We have 11 crystals that contain caesium and want the one whose effective electron mass is 0.170 mₑ, give or take 0.030 mₑ. Each candidate is calculated separately with PBE in VASP. Here are the band gaps of the candidates, taken from calculations done before:

```
candidate,structure,band gap (eV)
CsTlPb2F6,R3,3.48
Cs2NaYCl6,Fm-3m,5.11
Cs2RbYCl6,Fm-3m,4.96
Cs2GePbI6,P4/mmm,0.86
Cs3RbBr2Cl2,I4/mmm,4.42
Cs2ZnSnBr6,I4/m,1.15
CsTlPtBr3Cl3,R3m,1.60
CsAlSO,Imma,3.00
CsKTeCl6,F-43m,2.68
CsK3Ag2Bi2,Pm,0.65
CsGeI3,R3m,1.02
```

What helps in picking candidates is that, for crystals that contain caesium, earlier results mostly pair a larger band gap with a larger effective electron mass.

For Cs2RbYCl6, the first one tried, the effective electron mass is 0.444 mₑ. That is too high, so the next candidate should have a smaller band gap: Cs3RbBr2Cl2, with 4.42 eV. It gives 0.408 mₑ. A linear estimate from the last two results suggests a band gap of about 0.85 eV. Among those left, Cs2GePbI6 is closest with 0.86 eV. Its result is 0.179 mₑ. So this crystal is the one, found after three runs.